Search among 8 crystals that contain aluminium for a band gap of 0.988 eV, tolerance 0.100 eV. Method: LDA in CP2K, one candidate per run.

From earlier calculations, the mean nearest-neighbour distance of every candidate is known. It is listed below.

| candidate | structure | mean nearest-neighbour distance (Å) |
|---|---|---|
| AlIn4P5 | R3m | 2.47 |
| TiAl2O5 | Cmcm | 1.84 |
| AlInSn4N2 | P-6m2 | 2.56 |
| AlIn3S4 | I-42m | 2.50 |
| Al2CuSnS5 | P3m1 | 2.41 |
| Al3InN4 | Cm | 1.90 |
| ScAlBi2O6 | P-6m2 | 2.03 |
| AlGaIn2AsP3 | Amm2 | 2.41 |

In earlier results for crystals that contain aluminium, mean nearest-neighbour distance and band gap mostly move in opposite directions. A larger mean nearest-neighbour distance points to a smaller band gap. The next candidate is picked on that basis.

First candidate: TiAl2O5. Its band gap is 2.976 eV.

Too high. We choose AlGaIn2AsP3, with a larger mean nearest-neighbour distance of 2.41 Å. It gives 0.679 eV.

The result is below target. We move to a smaller mean nearest-neighbour distance and pick ScAlBi2O6 (2.03 Å). Result: 1.018 eV.

The target was 0.988 eV. This crystal meets it, so the search stops.